Target: volume per atom of Al4As3P (R3m) equal to 21.24 Å³ (tolerance 0.10 Å³). Varied: biaxial strain in the (0001) plane. Method: PBEsol, VASP 6.6.1. Calculations are available only at -3, -1.5, 0, +1.5 and +3 %.

The search starts at 0 %, which gives 22.28 Å³.

The current value is too high. Since stretching a crystal usually gives it more volume, the next setting is −3 %, which gives 21.31 Å³.

This value meets the target within the tolerance, and the search is finished after two runs.